### Search over biaxial strain in its plane for a target mean nearest-neighbour distance of GaInSeS (single layer)

The aim is to find the biaxial strain in its plane at which GaInSeS (single layer) has a mean nearest-neighbour distance of 2.436 Å to within 0.001 Å. Each run is a PET-OMAD-S+D3(BJ) calculation in UPET. Runs are restricted to -1, -0.5, 0, +0.5 and +1 %, with no intermediate settings possible.

A first calculation at 0 % returns 2.431 Å.

The current value is too low. It is known that stretching a crystal usually moves its atoms apart. Accordingly, +0.5 % comes next and yields 2.436 Å. This is within the tolerance, so the search ends after two runs.